### Search among crystals of space group Pmmm that contain copper for a target shear modulus

Target: a shear modulus of 40 GPa, within 1 GPa. Candidates: 12 crystals of space group Pmmm that contain copper. Each is calculated in turn with EAM in LAMMPS.

The volume per atom of each candidate is known from earlier calculations. The values are listed below.

| candidate | volume per atom (Å³) |
|---|---|
| CoCu7 | 11.74 |
| CoNiCu2 | 11.38 |
| CoNiCuPt | 11.71 |
| CoNi2Cu3 | 11.41 |
| TaCuAgPt | 15.66 |
| CuPd3 | 14.13 |
| CoCu3 | 11.65 |
| CoCuPdPt | 12.95 |
| CoCu2Pt | 11.90 |
| Al5Cu | 15.90 |
| NiCu7Ag2Pt2 | 12.94 |
| Co2CuPt | 11.92 |

The choice of candidates relies on earlier results for crystals of space group Pmmm that contain copper. There, the shear modulus mostly falls as the volume per atom rises. Those with a larger volume per atom mostly have a lower shear modulus.

1. The search starts with Co2CuPt. The calculated shear modulus is 53 GPa.
2. The last result is too high. A crystal with a larger volume per atom is next. This is CuPd3, with a volume per atom of 14.13 Å³. It gives 49 GPa.
3. Since the value is too high, TaCuAgPt follows. Its volume per atom of 15.66 Å³ is larger. The calculation gives 38 GPa.

After three runs, the search is closed without a result. By the guiding rule and the values obtained, the wanted crystal should have a volume per atom between 14.13 Å³ and 15.66 Å³. No remaining candidate has a volume per atom in that range. The nearest value came from TaCuAgPt, at 38 GPa.